The question is this. At which share of S replaced by Se does the mean nearest-neighbour distance of LaS (rock salt) reach 2.969 Å, within 0.006 Å? We answer it with calculations using r2SCAN in VASP. The available settings are limited to 0, 25, 50, 75 and 100 %. Other settings cannot be computed.

The first run, at 0 %, gives 2.941 Å. The opening run, at one extreme of the settings, fell short of the target. Because of this, only settings on one side are left. We try 50 % next and obtain 2.999 Å. Following the straight line through the last two runs leads to about 24 %. So the next run is at 25 %, which yields 2.971 Å. At 25 % we obtain 2.971 Å, and the target is met. In total the search took three runs.